This search looks through 11 crystals of two elements for a Debye temperature of 255 K, within 20 K. I ran r2SCAN+rVV10 calculations in VASP 6.6.1 for one candidate after another. The candidates and their known mean atomic mass are as follows.

| candidate | structure | mean atomic mass (u) |
|---|---|---|
| TiAs | rock salt | 61.39 |
| MgAg | CsCl type | 66.09 |
| SnS2 | Fd-3m | 60.94 |
| PbF2 | fluorite | 81.73 |
| InSb | wurtzite | 118.29 |
| ScN | rock salt | 29.48 |
| YN | zinc blende | 51.46 |
| ZrN | rock salt | 52.62 |
| SiGe | zinc blende | 50.36 |
| VTe2 | Pa-3 | 102.05 |
| ScS | NiAs type | 38.51 |

Among crystals of two elements, earlier results indicate that a higher mean atomic mass usually comes with a lower Debye temperature. This tells me which candidate to try.

My first calculation was for ZrN. It gave 674 K. To bring the value down, I picked InSb, with a higher mean atomic mass (118.29 u), and got 200 K. The two latest results, joined by a straight line, point to a mean atomic mass of roughly 110.67 u. I chose VTe2, whose mean atomic mass of 102.05 u is closest, and got 290 K. The search closes without a match. Judging by the guiding rule and what I have computed so far, the mean atomic mass of the wanted crystal should be between 102.05 u and 118.29 u. Among the candidates I have not yet tried, none lies in this window. The nearest value I obtained was VTe2's, at 290 K.